This exercise finds the biaxial strain in the (0001) plane giving BePdF6 (R-3) a minimum direct gap of 3.703 eV, within 0.006 eV. All runs are HSE06@PBE calculations in GPAW 26.7.0. These calculations start from structures relaxed with PBE. The calculations can be set up for the following settings and no others: -3.6, -2.4, -1.2 and 0 %.

Starting at 0 % gives 3.627 eV. The first result, taken at an end of the range, was too low. This leaves only one direction open. Running with -1.2 % gives 3.669 eV. The last two runs define a line that meets the target near -2.2 %. Running at -2.4 %, the nearest setting, gives 3.706 eV. This meets the target of 3.703 eV within the tolerance, and the search stops.